The elastic constant C33 of crystals of three elements: a screening study

The task is to find, among 11 crystals of three elements, a crystal with an elastic constant C33 of 357.60 GPa, within 10.00 GPa. Candidates are calculated one at a time with PBE in VASP 6.6.1. The mean nearest-neighbour distance of each candidate is known from earlier calculations and is listed below.

```
candidate  structure  mean nearest-neighbour distance (Å)
Zn3HgSe4        P3m1                               2.5094
Ge2SnPb        P-4m2                               2.7261
Zr2HfN3       I4/mmm                               2.2566
CsTlI2        P4/mmm                               3.8320
GeSnS2           R3m                               2.6809
Zn2In2O5    P6_3/mmc                               2.0433
Ti2Si3C5         R3m                               1.9249
ScInN2        P4/mmm                               2.3014
NiRuSi4       P4/mmm                               2.3748
Sc3AlO6           R3                               1.9904
KSrBr3        P4/mbm                               3.1293
```

Earlier results for crystals of three elements show that a larger mean nearest-neighbour distance mostly comes with a lower elastic constant C33. This trend guides the choice of candidates.

Candidate 1 is CsTlI2, and the result is 26.51 GPa.

Since the value falls short of the target, a crystal with a smaller mean nearest-neighbour distance is chosen next. This is GeSnS2, at 2.6809 Å, which gives 34.74 GPa.

This is below the target, so the next candidate has a smaller mean nearest-neighbour distance: Ti2Si3C5, with a mean nearest-neighbour distance of 1.9249 Å. It gives 351.86 GPa.

The search ends here, since this crystal meets the target within the tolerance.